Finding the share of Ga replaced by Al that gives GaP (zinc blende) the wanted heat capacity at 300 K

The aim here is to find the share of Ga replaced by Al at which the heat capacity at 300 K of GaP (zinc blende) reaches 21.0 J/(K·mol of atoms), within 0.1 J/(K·mol of atoms). The calculations use PET-OMAD-S in UPET. Only the settings 0, 25, 50, 75 and 100 % were available for the calculations.

At 25 %, the first calculation gives 21.7 J/(K·mol of atoms).

The value is above the target. With only one run we cannot tell which direction helps, so we try 75 % as well, which gives 21.1 J/(K·mol of atoms). That is close enough to the target of 21.0 J/(K·mol of atoms), and the search stops after two runs.